Task: determine the thickness of a film with (11-20) faces for which the electron affinity of Cs2PtI3Cl3 (R3m) equals 4.82 eV to within 0.02 eV, using PBE calculations in GPAW 26.7.0. Only 4, 8, 12.1 and 16.1 Å may be used as settings for the runs.

At 8 Å the result is 4.60 eV. This is too low, and one run does not show which way to go, so a second run is made at 12.1 Å. It gives 4.77 eV. Right direction, but not far enough. The next run, at 16.1 Å, gives 4.81 eV. The result agrees with the target of 4.82 eV within the tolerance, so no further runs are needed.